Finding a desired band gap among crystals of two elements

This search covers 14 crystals of two elements. We seek a band gap of 3.40 eV within 0.20 eV. Each candidate is calculated in turn with revPBE in Quantum ESPRESSO. All geometries had been optimized with PBEsol before this work.

The table lists the mean atomic mass of each candidate, which is already known.

| candidate | mean atomic mass (u) |
|---|---|
| GaAs (zinc blende) | 72.3 |
| TiO2 (P3_121) | 26.6 |
| Si7Sn (Cm) | 39.4 |
| Ge3N4 (Fd-3m) | 39.1 |
| La2O3 (P-3m1) | 65.2 |
| CsO (Immm) | 74.5 |
| CdO (P4_2/mnm) | 64.2 |
| TiO2 (P3_221) | 26.6 |
| InAs (zinc blende) | 94.9 |
| GeO2 (P4_2/mnm) | 34.9 |
| NbP (I4_1md) | 61.9 |
| ZnO (P4_2/mnm) | 40.7 |
| SiO2 (P4_12_12) | 20.0 |
| OsSi (P2_13) | 109.2 |

This trend holds for crystals of two elements in earlier results: a higher mean atomic mass mostly means a smaller band gap. It guides the next choice.

For NbP, the first candidate, the band gap is 0.00 eV.

Since this is too low, a crystal with a lower mean atomic mass is taken next: SiO2, with a mean atomic mass of 20.0 u, which gives 5.86 eV.

A linear estimate from the last two results points to a mean atomic mass near 37.6 u. The closest remaining candidate is Ge3N4 (39.1 u). Its result is 2.34 eV.

By a straight line through the last two points, the target lies near a mean atomic mass of 33.3 u. We take GeO2, with 34.9 u, and obtain 1.75 eV.

For GeO2, the value went the wrong way. The mean atomic mass alone does not decide the result. We continue. Since the value is too low, we try TiO2 (P3_121). Its mean atomic mass of 26.6 u is lower. The result is 3.48 eV.

It meets the target within the tolerance. The search ends after five runs.